The volume per atom of SiGe3O8 (Immm) should come to 9.019 Å³, within 0.020 Å³. The question is which biaxial strain in the (001) plane achieves this, and rigid-ion Morse calculations in LAMMPS settle it. Runs were possible at a fixed set of values, namely -3, -2, -1 and 0 %.

The search begins at 0 %, which gives 9.147 Å³. So far the value is too high. Physics tells us that stretching a crystal usually gives it more volume. That points the search toward -1 %. The run there gives 9.018 Å³.

This meets the target closely enough, and the search ends. Interpolating between the calculated points gives about -0.99 % for exactly 9.019 Å³.